The task is to identify, among 12 crystals of space group P-6m2 that contain bromine, a crystal whose density of states near the Fermi level equals 0.83 states/eV per atom within 0.01 states/eV per atom. Calculations are performed with PBE+D3(BJ) in GPAW 26.7.0 for one candidate at a time.

Earlier calculations provide the volume per atom for every candidate, and these values are collected in the table below.

```
candidate	volume per atom (Å³)
WPBr	17.79
WAsBr	19.17
VSbP2Br2	23.10
MoPBr	17.85
WMoBr2N2	14.48
ReMoP2Br2	17.90
NbBi2SbBr2	25.87
VTlP2Br2	23.03
VInP2Br2	22.83
TaAsBr	20.54
VBiP2Br2	23.75
NbPBr	19.33
```

In earlier results for crystals of space group P-6m2 that contain bromine, those with a larger volume per atom have mostly shown a lower density of states near the Fermi level, and the selection of candidates relies on this.

1. The calculation for VBiP2Br2, the first candidate, yields 0.55 states/eV per atom.
2. Because the last result is too low, we move to WPBr, whose volume per atom of 17.79 Å³ is smaller. The calculation yields 0.83 states/eV per atom.

That agrees with the target of 0.83 states/eV per atom closely enough, so this is the crystal in question, and the search stops.